The task is to find the biaxial strain in the (0001) plane at which WMoSe2S2 (P3m1) has a volume per atom of 18.091 Å³, allowing a deviation of 0.070 Å³. To do so, we perform calculations with PET-OMat-S+D3(BJ) in UPET 0.3.1. The available settings are limited to -3.6, -2.4, -1.2 and 0 %, and the answer must be sought among these.

A first calculation is made at 0 %. The result is 18.618 Å³.

The current value is too high. From physics we expect the following: stretching a crystal usually gives it more volume. Following this, we continue with −1.2 % and obtain 18.282 Å³.

The last two runs define a straight line, which crosses the target at approximately −1.9 %. At the nearest available setting, −2.4 %, we obtain 17.948 Å³.

The search ends without a setting that meets the tolerance. The target of 18.091 Å³ lies between the results for −2.4 % and −1.2 %, which are neighbouring settings, but neither result is close enough. The closer of the two is −2.4 %, with 17.948 Å³. A straight line between the two results reaches the target at about −1.9 %.